## Finding the strain along a shortest lattice vector under uniaxial stress that gives PdPtSe2S2 (single layer) a chosen band gap

For PdPtSe2S2 (single layer) we are looking for the strain along a shortest lattice vector under uniaxial stress that gives a band gap of 1.197 eV, with a tolerance of 0.007 eV. The calculations use PBEsol in FLEUR MaX-R8.1. Keep in mind that runs are possible only at 0, +0.75, +1.5 and +2.25 %, and at no other setting.

The first run is at 0 %, and it gives 1.231 eV. Since the first run sat at one end of the range and its value was already too high, there is only one direction left to go. So we move to +1.5 %, which gives 1.140 eV.

A straight line through the two most recent points crosses the target at about +0.56 %. Running at the nearest setting, +0.75 %, gives 1.195 eV. Close enough, so no further runs are needed.